### Finding the right strain along [100] under uniaxial stress for a target density of ZrHfO4 (P-4m2)

The question here: at what strain along [100] under uniaxial stress does the density of ZrHfO4 (P-4m2) reach 8.134 g/cm³, within 0.005 g/cm³? We answer it with PBE calculations in VASP. Only the settings -2, -1, 0, +1 and +2 % can actually be computed here.

At 0 %, the first result is 8.112 g/cm³. We are too low at the moment. Recall that stretching a crystal usually lowers its density. Following that, we try −2 % next, which gives 8.156 g/cm³. From a linear estimate, the target should lie near −1.0 %. The closest setting available is −1 %, giving 8.136 g/cm³. This lands close enough to 8.134 g/cm³, and we stop.

Putting it all together, the runs appear below in the sequence they were carried out.

| strain (%) | density (g/cm³) |
|---|---|
| 0 | 8.112 |
| −2 | 8.156 |
| −1 | 8.136 |